### Finding the share of In replaced by Al at which In5Sb2As3 (Cm) reaches a target density

The task is to tune the share of In replaced by Al for In5Sb2As3 (Cm) until its density is 4.3 g/cm³, give or take 0.1 g/cm³. Each run is a PBEsol calculation in Quantum ESPRESSO 7.5. Runs are possible only at 0, 20, 60, 80 and 100 %.

At 0 %, the first run gives 5.7 g/cm³. The first run used the setting at one end of the range, and its value came out too high. Only settings on one side remain, so 20 % is next. It gives 5.4 g/cm³. The last two runs define a straight line. It meets the target at roughly 93 %. At 100 %, the nearest setting, we get 4.0 g/cm³. The linear estimate from the last two runs is about 83 %. We take 80 %, the closest available setting. The result is 4.4 g/cm³. This meets the target of 4.3 g/cm³. The search took four runs.

For reference, the full list of runs follows. They are in the order they were done.

```
share replaced (%)  density (g/cm³)
0                               5.7
20                              5.4
100                             4.0
80                              4.4
```